Among 12 crystals of space group P-6m2 that contain vanadium, one with a density of 4.872 g/cm³ within 0.300 g/cm³ is sought. Candidates are calculated one after another using PBEsol in VASP.

The mean atomic mass of each candidate is already known and is listed below.

```
candidate  mean atomic mass (u)
NbV4MoC6                     39
Hf2V                        136
Ti2V                         49
NbVCN                        42
V4AsPC2                      42
ScV2N2Cl                     35
TaVBe2P2                     52
VAlHN2                       21
Ta2VN3                       76
Zr2V                         78
VCrMo2N4                     44
ScTi6V                       48
```

For crystals of space group P-6m2 that contain vanadium, previous results show a higher density in most cases where the mean atomic mass is higher. This relation directs the search.

VAlHN2 is taken first and gives 4.038 g/cm³. As the result falls short of the target, the next candidate has a higher mean atomic mass. This is ScV2N2Cl, at 35 u, which gives 4.875 g/cm³. This crystal thus meets the target of 4.872 g/cm³ within the tolerance and ends the search after two runs.